Which of 9 films with (11-20) faces has an ionisation energy of 5.32 eV, within 0.04 eV? Candidates are calculated one at a time with LDA in VASP. Structure relaxation had been done separately with PBEsol. Previous calculations give the band gap of all candidates. They are shown in the following table.

```
candidate         crystal structure             film  band gap (eV)
In2CO(11-20)                  P-6m2            3.9 Å            0.2
NaLi5P2(11-20)                 P3m1            4.3 Å            0.6
ScGaHgO4(11-20)                 R3m            8.3 Å            1.5
AlIn2AsP2(11-20)               P3m1            8.2 Å            1.2
GaAlAs2(11-20)                 P3m1           16.0 Å            1.0
SiGe2Sn(11-20)                  R3m  8.2 Å, H-capped            0.9
Al2AsP(11-20)                   R3m           17.7 Å            0.9
Si(11-20)                  P6_3/mmc  3.8 Å, H-capped            2.9
GeSnSeS(11-20)                  R3m            4.0 Å            1.0
```

For films with (11-20) faces, earlier results link the band gap to the ionisation energy. Those with a larger band gap mostly have a higher ionisation energy. The search makes use of this trend.

The search starts with SiGe2Sn(11-20), which gives 4.66 eV. This result is too low, so the next candidate should have a larger band gap. It is ScGaHgO4(11-20), with a band gap of 1.5 eV, and gives 6.45 eV. Drawing a straight line through the last two results gives a band gap near 1.1 eV. AlIn2AsP2(11-20), with a band gap of 1.2 eV, is the nearest candidate left and yields 5.45 eV. The value lies above the target. The next choice is GaAlAs2(11-20), with a smaller band gap of 1.0 eV. It gives 5.30 eV. This crystal is the one that was sought. Its value matches the target of 5.32 eV within the tolerance.